Finding a crystal with a set formation energy among crystals that contain scandium

For 14 crystals that contain scandium, PBEsol calculations in VASP 6.6.1 determine the formation energy one crystal at a time until one matches -0.5171 eV/atom within 0.0900 eV/atom. Below, we list the mean atomic mass that is already known for each candidate.

<table>
<tr><th>candidate</th><th>structure</th><th>mean atomic mass (u)</th></tr>
<tr><td>YSc2Ga2N5</td><td>I4mm</td><td>38.8</td></tr>
<tr><td>ScPdAs</td><td>half-Heusler</td><td>75.4</td></tr>
<tr><td>ScInN2</td><td>Amm2</td><td>46.9</td></tr>
<tr><td>Sc2TaNbRu4</td><td>P4/mmm</td><td>96.0</td></tr>
<tr><td>ScAl2BiO6</td><td>P4/mmm</td><td>40.4</td></tr>
<tr><td>LaScCu2Te2O2</td><td>P4mm</td><td>74.8</td></tr>
<tr><td>ScAl</td><td>Fd-3m</td><td>36.0</td></tr>
<tr><td>CaSc2FeO6</td><td>R-3</td><td>28.2</td></tr>
<tr><td>ScGa2InN4</td><td>Cmmm</td><td>44.4</td></tr>
<tr><td>ScHfV2Al4Sb4</td><td>C222</td><td>76.7</td></tr>
<tr><td>Sc3Al5N8</td><td>Pm</td><td>23.9</td></tr>
<tr><td>Sc2ZrAs2S2</td><td>Pmmm</td><td>56.4</td></tr>
<tr><td>ScAlCdO4</td><td>R3m</td><td>35.5</td></tr>
<tr><td>ScGaGeTe4</td><td>I-4m2</td><td>99.7</td></tr>
</table>

This trend holds for crystals that contain scandium in earlier results: as the mean atomic mass gets higher, the formation energy mostly gets higher. It guides which candidate comes next.

1. First, we calculate ScInN2 and obtain -0.9224 eV/atom.
2. Since the value is too low, we move to a higher mean atomic mass and calculate LaScCu2Te2O2 (74.8 u), which yields -1.7889 eV/atom.
3. Contrary to the rule of thumb, LaScCu2Te2O2 moves the result away from the target, so the mean atomic mass does not tell the whole story. To raise the value, the next candidate is ScGaGeTe4, with a higher mean atomic mass of 99.7 u. It gives -0.3937 eV/atom.
4. A straight line through the last two results puts the target at a mean atomic mass of about 97.5 u. Among the remaining candidates, Sc2TaNbRu4 comes nearest (96.0 u), and it gives -0.5509 eV/atom.

With this result inside the tolerance, the search is complete.